### Finding a wanted formation energy among crystals that contain barium

The aim is to find, among 13 crystals that contain barium, one with a formation energy of -0.4759 eV/atom ± 0.1000 eV/atom. Candidates are calculated one by one with OFR2 in VASP 6.6.1. The table below lists the mean nearest-neighbour distance of each candidate from earlier calculations.

| candidate | structure | mean nearest-neighbour distance (Å) |
|---|---|---|
| Ba2ScTaO6 | Fm-3m | 2.19 |
| Ba3CaRu2S9 | P-3m1 | 2.55 |
| Ba2TiSnO6 | Fm-3m | 2.16 |
| Ba5Se4S | Immm | 3.24 |
| Ba3GaO | Pm-3m | 2.90 |
| BaIn2AuGe | I4mm | 2.83 |
| Ba2NbAlO6 | Fm-3m | 2.14 |
| BaNiIr2 | R3m | 2.60 |
| Ba3CaRu2Se9 | P-3m1 | 2.67 |
| Ba2TaAlO6 | Fm-3m | 2.14 |
| BaW2O6 | C2/m | 1.99 |
| BaMgAl3 | I-4m2 | 2.89 |
| Ba2Al3GaO8 | P3 | 1.91 |

For crystals that contain barium, a larger mean nearest-neighbour distance mostly goes with a higher formation energy. The choice of candidate follows this.

We start with Ba2NbAlO6, which gives -3.1005 eV/atom. The value is below the target, so we pick a larger mean nearest-neighbour distance. BaMgAl3 has 2.89 Å and gives -0.2490 eV/atom. A linear estimate from the last two results gives a mean nearest-neighbour distance of about 2.83 Å. The closest remaining candidate is BaIn2AuGe (2.83 Å), which gives -0.5771 eV/atom. Result: none found. The search rule and the data collected place the mean nearest-neighbour distance of the wanted crystal between 2.83 Å and 2.89 Å. Every candidate not yet tried lies outside this range. The closest value was BaIn2AuGe's, at -0.5771 eV/atom.